I looked for the biaxial strain in the (010) plane at which the band gap of Nb2Pd3Se8 (Pbam) comes to 0.58 eV, within 0.01 eV, using PBE in the unnamed code. The available settings for runs are -3.6, -2.4, -1.2 and 0 %, and no others.

At 0 %, the first run gives 0.61 eV. With the first run at the limit of the range giving a value that was too high, every remaining setting lies on one side of it. Next in line was −1.2 %, which gave 0.56 eV. No setting reaches the target of 0.58 eV within the tolerance. The target lies between the results for −1.2 % and 0 %, which are neighbouring settings, but neither result is close enough. The closest is −1.2 %, at 0.56 eV. A straight line between the two results reaches 0.58 eV at about −0.7 %.